# Searching among crystals of space group I-4 for a target minimum optical phonon frequency

In this section I try to find which of 10 crystals of space group I-4 has a minimum optical phonon frequency of 105 cm⁻¹ to within 8 cm⁻¹, calculating the minimum optical phonon frequency of one candidate after another with PET-OMat-S in UPET.

For each of the candidates, the bulk modulus had already been calculated previously, and the values are listed below.

```
candidate   bulk modulus (GPa)
Na4VO4                   34.05
LiAl2AgTe4               34.01
Si4GeC5                 197.30
Cd2GePbAs4               44.72
MnGaCu2Te4               47.52
Mg4HgTe5                 33.14
Si4SnC5                 186.39
LiIn2AgTe4               27.05
Si4PbC5                 178.57
GeSn5N8                  89.95
```

The choice of candidates was guided by earlier results for crystals of space group I-4, which show that those with a higher bulk modulus mostly have a higher minimum optical phonon frequency as well.

1. The search begins with LiIn2AgTe4, for which the calculation gives 32 cm⁻¹.
2. The result is too low, which points to a higher bulk modulus. The next candidate is therefore GeSn5N8, with a bulk modulus of 89.95 GPa, and it gives 79 cm⁻¹.
3. This is too low, so the next candidate should have a higher bulk modulus: Si4PbC5, with a bulk modulus of 178.57 GPa, which gives 181 cm⁻¹.

After three runs, the search ends without a match. Judging from the results so far and the rule that guided the search, the crystal we are looking for should have a bulk modulus between 89.95 GPa and 178.57 GPa, yet none of the candidates still untried falls in that range. The closest result came from GeSn5N8, with 79 cm⁻¹.